For Li2HfPbSe4 (Pmm2) I wanted the pressure at which the lattice parameter c reaches 8.39 Å, within 0.02 Å. I searched for it with LDA calculations in SIESTA. Runs can be done at 0, 1, 2 and 3 GPa and at no other setting.

The first run, at 0 GPa, gave 8.55 Å. The current value is too high. Pressure usually shortens the lattice parameters, so I chose 2 GPa as the next setting. It gave 8.26 Å. A linear estimate from the last two runs points to about 1.1 GPa. I used 1 GPa, the closest available setting, and it gave 8.39 Å. Since this lies within the tolerance, no further runs were needed. The search took three runs in total.